**Locating a crystal with a set ionisation energy among films that contain tin**

Among 14 films that contain tin, an ionisation energy of 6.78 eV, within 0.09 eV, is sought. Each candidate is calculated in turn with PBEsol in Quantum ESPRESSO 7.5.

Earlier calculations provide the band gap listed below for each candidate.

\begin{tabular}{lrrr}
\hline
candidate & crystal structure & film & band gap (eV) \\
\hline
SiGe2Sn(11-20) & P3m1 & 6.2 Å, H-capped & 1.8 \\
Si2GeSnC2(11-20) & P3m1 & 7.0 Å & 0.0 \\
SnS(010) & Pnma & 4.0 Å & 1.2 \\
SnPb4Te5(11-20) & R-3m & 9.1 Å & 0.7 \\
Hf3Sn3Se4O8(010) & – & 7 Å, Se at the surface & 0.5 \\
Mg2SnO4(010) & Pbam & 14.7 Å & 3.0 \\
CdSnTeSe(11-20) & R3m & 4.3 Å & 1.4 \\
ZnSn2O5(001) & Cmcm & 15.4 Å & 0.8 \\
SnPb4TeSe4(11-20) & R3m & 6.5 Å & 0.4 \\
Mg5Zn3Sn2O10(11-20) & – & 8 Å, Sn at the surface & 2.4 \\
Ge3Sn2Te3S2(010) & Cm & 8.3 Å & 0.7 \\
Mg2ZnSnO4(110) & I4mm & 4.3 Å & 2.1 \\
Cs2SnBrCl5(100) & I4mm & 3.7 Å & 2.8 \\
BaSrTiSnO6(100) & I-4 & 5.7 Å & 3.0 \\
\hline
\end{tabular}

Within films that contain tin, earlier results show band gap and ionisation energy mostly rising together, a larger band gap with a higher ionisation energy. This guides the search.

Starting with SnPb4Te5(11-20) gives an ionisation energy of 4.66 eV. The value falls short of the target, so the next candidate has a larger band gap. Mg2SnO4(010), at 3.0 eV, gives 6.74 eV. The result is within the tolerance. This crystal is the one sought, found after two runs.